# Search over strain along [001] under uniaxial stress for a chosen volume per atom in TaV2 (cubic Laves)

Question: at which strain along [001] under uniaxial stress does the volume per atom of TaV2 (cubic Laves) reach 14.609 Å³, within 0.006 Å³? Answered by calculations with r2SCAN+D3(BJ)+SOC in the unnamed code. Only the following settings are open for runs: -1, 0, +1 and +2 %.

The first calculation, at 0 %, yields 14.640 Å³.

Value too high at this point. Because stretching a crystal usually gives it more volume, the correction points toward -1 %. Run at -1 %: 14.607 Å³.

The target was 14.609 Å³, and this result is within tolerance. Done.

The interpolated setting for exactly 14.609 Å³ is about -0.94 %.